### Finding the right Young's modulus among crystals that contain oxygen

Here the search runs over 16 crystals that contain oxygen: the aim is a Young's modulus of 150.1 GPa, within 8.0 GPa, and each candidate is calculated on its own with PET-OMAD-S in UPET.

Here are the candidates alongside their volume per atom, as found in earlier calculations.

| candidate | volume per atom (Å³) |
|---|---|
| TaSbO5 (Pm) | 13.81 |
| ReW3O12 (Im-3m) | 13.64 |
| Ca4Sb2O (I4/mmm) | 24.77 |
| Zn4Te3O (P-43m) | 23.03 |
| NaV2BiO7 (C2) | 15.05 |
| Al2O3 (C2/m) | 9.44 |
| Li7NbO6 (R3) | 9.15 |
| YAlO3 (P3m1) | 11.86 |
| MgZn2O3 (P3m1) | 11.84 |
| BaMo2PbO8 (I-4) | 15.58 |
| ScInO3 (P6_3/mmc) | 12.74 |
| SrCaW2O8 (I-4) | 13.61 |
| VInO4 (Cmcm) | 13.62 |
| CaMg3O4 (Pm-3m) | 10.64 |
| KNbO2 (P6_3/mmc) | 12.43 |
| VGaO4 (Cmcm) | 11.50 |

For crystals that contain oxygen, past results indicate that the volume per atom and the Young's modulus tend to move in opposite directions. A larger volume per atom therefore points to a lower Young's modulus, which informs the next choice. The search opens with YAlO3, and the result is 83.2 GPa. The result falls short, pointing to a crystal with a smaller volume per atom. We take Li7NbO6, at 9.15 Å³, and obtain 148.2 GPa. That settles it: this is the crystal that meets the target of 150.1 GPa.